A crystal with a specified surface energy from among films that contain molybdenum

Calculations with GPAW 26.7.0 at the LDA level were carried out candidate by candidate to find which of 10 films that contain molybdenum has a surface energy of 2.331 J/m² within 0.090 J/m². Table entries below give the mean nearest-neighbour distance of each candidate as known from earlier calculations.

| candidate | crystal structure | film | mean nearest-neighbour distance (Å) |
|---|---|---|---|
| WMoSi4(110) | P4/mmm | 6.8 Å | 2.526 |
| WMo(100) | Cmmm | 7.8 Å | 2.620 |
| WMoC2S2(010) | Cm | 5.6 Å | 1.891 |
| KMo3S3(0001) | P6_3/m | 8.8 Å | 2.504 |
| WMo2(010) | Cmmm | 19.8 Å | 2.663 |
| TiMoSi4(110) | F222 | 4.0 Å | 2.516 |
| MoO2(001) | P4_2/mnm | 6.7 Å | 1.894 |
| MoP(11-20) | WC type | 4.8 Å | 2.380 |
| Nb2W2Mo(100) | C2/m | 6.5 Å | 2.588 |
| MoSi2(001) | I4/mmm | 7.8 Å | 2.508 |

Among films that contain molybdenum, a larger mean nearest-neighbour distance has mostly gone with a higher surface energy in earlier results, and the choice of candidates is guided by this. For the first candidate, WMo(100), the calculation gives 4.153 J/m². With the result above the target, we turned to MoO2(001), whose mean nearest-neighbour distance of 1.894 Å is smaller, and found 1.907 J/m². Since the result falls short of the target, we moved to a larger mean nearest-neighbour distance and calculated MoP(11-20) (2.380 Å), obtaining 2.705 J/m². The search therefore concludes without finding a suitable crystal. According to the guiding rule and the values obtained so far, the mean nearest-neighbour distance of the wanted crystal should lie between 1.894 Å and 2.380 Å, but every untried candidate lies outside this window. The nearest value, 2.705 J/m², was found for MoP(11-20).